Setting the volume per atom of In2Au3SnBi3 (P3m1) by means of share of Bi replaced by Cu

The target is a volume per atom of 25.30 Å³ for In2Au3SnBi3 (P3m1), with a tolerance of 0.40 Å³. The setting varied is the share of Bi replaced by Cu. Each run uses PBE in VASP. Calculations are available only at 0, 33.3, 66.7 and 100 %.

At 66.7 %, the first run gives 22.99 Å³. The result is too low. A single run cannot show the direction. The next run is at 0 %, and it gives 27.46 Å³. A linear estimate from the last two runs puts the target near 32 %. The closest setting that can be used is 33.3 %. The run there gives 25.29 Å³. The result matches the target of 25.30 Å³ within the tolerance. No further run is needed.

Below, each run appears as one row. The rows follow the order in which the runs were made.

| share replaced (%) | volume per atom (Å³) |
|---|---|
| 66.7 | 22.99 |
| 0 | 27.46 |
| 33.3 | 25.29 |